Here, PBEsol calculations in VASP locate the share of La replaced by Y that gives LaCuO2 (R-3m) a band gap of 2.51 eV to within 0.01 eV. Runs are possible at 0, 33.3, 66.7 and 100 % only.

Starting at 33.3 %, the calculation gives 2.47 eV. The result lies below the target. A second run at 66.7 % shows the direction and gives 2.53 eV. The search ends without a match. The results for 33.3 % and 66.7 %, two adjacent settings, enclose 2.51 eV but both miss the tolerance. Of the two, 66.7 % comes closest with 2.53 eV. Interpolating linearly between them gives an estimate of about 56 %.